The question here is which strain along [010] under uniaxial stress gives InAlN2 (Cm) a density of 5.416 g/cm³, within 0.005 g/cm³. We calculate the density with r2SCAN, using VASP. For this question, the available settings are 0, +1.2, +2.4 and +3.6 %, and we cannot compute any values in between.

At 0 %, our first run yields 5.490 g/cm³. The current value is too high, and stretching a crystal usually lowers its density. The next setting is therefore +2.4 %. It returns 5.432 g/cm³. The last two runs suggest, by a straight line, that the target lies at about +3.1 %. We therefore run at +3.6 %, the closest available choice, and get 5.406 g/cm³. Settings +2.4 % and +3.6 % sit next to each other, and their results enclose 5.416 g/cm³. Neither one is close enough, so the search ends without a match. The nearest result comes from +3.6 % (5.406 g/cm³). Interpolating linearly between them gives about +3.1 %.